Matching a wanted maximum zone-centre phonon frequency without LO shift within a set of crystals that contain germanium

The task is to find, among 14 crystals that contain germanium, one whose maximum zone-centre phonon frequency without LO shift is 397.7 cm⁻¹, within 30.0 cm⁻¹. Candidates are calculated one after another with PET-OMat-S+D3(BJ) in UPET.

The candidates and their mean nearest-neighbour distance, as found in earlier calculations, are these:

```
candidate	structure	mean nearest-neighbour distance (Å)
Si3Ge3N8	P-6	1.7660
MgCu2GeTe4	I-42m	2.5908
Hf5GeN8	Pm	1.9994
TiGeC2	P6_3mc	2.0028
GeSnBi4Te8	Cm	3.0186
SrGaGeH	P3m1	2.1181
SiGe5P6	Cm	2.3372
Zr3Ge3N8	Imm2	1.9705
Cs2GePbI6	Fm-3m	3.2424
HfGe5N8	R-3m	1.9464
ZrSiGeN4	Cm	1.8462
GePbAs2	R3m	2.5311
MgGeN2	P3m1	1.8802
GePbP2	P3m1	2.4158
```

We choose candidates with one rule in mind: in earlier results for crystals that contain germanium, those with a larger mean nearest-neighbour distance mostly had a lower maximum zone-centre phonon frequency without LO shift. We start with Cs2GePbI6. Its maximum zone-centre phonon frequency without LO shift comes out as 126.0 cm⁻¹. That's too low, so next is a crystal with a smaller mean nearest-neighbour distance: MgCu2GeTe4, at 2.5908 Å. It gives 270.8 cm⁻¹. From the last two results, a linear estimate places the target at a mean nearest-neighbour distance of about 2.0198 Å. Among the candidates left, TiGeC2 with 2.0028 Å is nearest. It gives 743.5 cm⁻¹. Drawing a straight line through the two latest results gives a mean nearest-neighbour distance of about 2.4329 Å. We take GePbP2, at 2.4158 Å the closest of those left, and get 403.0 cm⁻¹. The result is close enough to 397.7 cm⁻¹, so we have found the crystal we were after.